Searching crystals that contain oxygen for a target maximum lasting d-shell moment

I looked for a crystal among 10 crystals that contain oxygen with a maximum lasting d-shell moment of 0.91 μB, give or take 0.10 μB. Each candidate was calculated in turn with PBEsol+DMFT in w2dynamics. I used structures that had already been relaxed with r2SCAN. The calculations assume a paramagnet at 600 K.

The table below gives the maximum instantaneous d-shell moment of each candidate, taken from earlier calculations.

```
candidate,max. instantaneous moment of a d shell (μB)
MgTiO3 (R3c),1.171
Ca2LiRuO6 (I4/m),1.750
CaNi4O8 (R-3m),1.836
LiNbO3 (R3c),1.359
K2HfRuO6 (Fm-3m),1.987
Ba2FePbO6 (Fm-3m),3.868
Mg2VO3 (Immm),2.982
CaNiO2 (P4/mmm),1.834
TiGaO3 (R3c),1.313
Sr2Cu3O5 (Cmmm),0.907
```

In earlier results for crystals that contain oxygen, the maximum lasting d-shell moment is mostly larger when the maximum instantaneous d-shell moment is larger. This trend guides the choice.

1. The search starts at Ba2FePbO6, whose maximum lasting d-shell moment is 3.70 μB.
2. That is too high, so next is a crystal with a smaller maximum instantaneous d-shell moment: CaNi4O8, with 1.836 μB. It gives 1.77 μB.
3. A straight line through the last two results puts the target at a maximum instantaneous d-shell moment of about 0.931 μB. The nearest candidate left is Sr2Cu3O5 (0.907 μB), and it gives 0.34 μB.
4. Linear estimate: maximum instantaneous d-shell moment of about 1.277 μB. Nearest candidate left: TiGaO3 (1.313 μB), result 0.96 μB.

This is the crystal I was looking for, so the search ends here.